The share of Cd replaced by Zn is sought at which CdTe (zinc blende) has a shear modulus of 17.74 GPa within 0.50 GPa. Each run is a PBEsol calculation in VASP 6.6.1. The accessible settings are limited to 0, 25, 50, 75 and 100 %.

A first run at 75 % yields 20.36 GPa. Too high, with no direction known from one run. A second run at 25 % gives 16.19 GPa.

The last two runs, joined by a straight line, reach the target at about 44 %. The run at 50 %, the nearest setting, yields 17.97 GPa. This meets the target within the tolerance, and no further runs are needed.